Which of the point defects in crystals that contain silicon has the substitution energy I was after

To find which of 12 point defects in crystals that contain silicon reaches a substitution energy of 3.027 eV (within 0.100 eV), I ran r2SCAN in the unnamed plane-wave code on one candidate after another.

For each candidate, the change in volume per atom is known from earlier calculations and is shown below.

\begin{tabular}{lrrr}
\hline
candidate & crystal structure & defect & change in volume (\%) \\
\hline
TiSi & Pnma & Pt-doped, cell of 32 atoms & 1.5 \\
CaFe2Si4O12 & C2 & F-doped, cell of 38 atoms & 1.1 \\
Ti3VSi2Ge2 & Pmmm & Al-doped, cell of 32 atoms & -0.4 \\
Si9GeC2 & Cm & Al-doped, cell of 24 atoms & 0.4 \\
CdSiP2 & I-42d & Se-doped, cell of 40 atoms & 0.3 \\
NiSi2 & fluorite & Zr-doped, cell of 24 atoms & 6.3 \\
Y2Si2O7 & C2/m & Sr-doped, cell of 33 atoms & 2.4 \\
AlCuSiSe4 & Ama2 & Ag-doped, cell of 42 atoms & 1.5 \\
WMoSi4 & P2 & Nb-doped, cell of 36 atoms & 0.7 \\
HfMoSi2C4 & P3m1 & W-doped, cell of 32 atoms & 0.0 \\
LaIrSi3 & I4mm & Pt-doped, cell of 25 atoms & 0.2 \\
Ti2SiGe & C2/m & Ga-doped, cell of 28 atoms & 0.0 \\
\hline
\end{tabular}

I chose the next candidate using a trend from earlier results: for point defects in crystals that contain silicon, a larger change in volume per atom mostly means a higher substitution energy. First I calculated Pt-doped TiSi and got 0.339 eV. To bring the value up, Zr-doped NiSi2 is chosen for its larger change in volume per atom (6.3 %). Result: 2.986 eV. So this is the crystal I was looking for.